## Finding the number of layers that gives GeS (Pnma) a target minimum direct gap

At which number of layers does the minimum direct gap of GeS (Pnma) reach 1.7 eV, within 0.1 eV? We answer this with LDA calculations in VASP. The structures used here had already been relaxed with another method, rev-vdW-DF2. The available settings are 1, 2, 3 and 4 layers, and no others can be used for a run.

The first run, at 2 layers, gives 1.4 eV. We are below the target and need a second point to find the direction. At 4 layers the result is 1.2 eV. We went the wrong way, so the next run is at 1 layer instead. It gives 1.7 eV. That is within the tolerance, and the search ends here.